Finding the share of Al replaced by Sc that gives AlN (zinc blende) the wanted Debye temperature

At which share of Al replaced by Sc does the Debye temperature of AlN (zinc blende) reach 534.66 K, within 20.00 K? I ran PBEsol calculations in the unnamed code to find out. The settings we could run are 0, 25, 50, 75 and 100 %. Nothing in between was computed.

First run at 50 %: 601.98 K.

Above target. To see which way to go, the next run is at 75 %, with 537.81 K. Close enough to the target of 534.66 K. Done after two runs.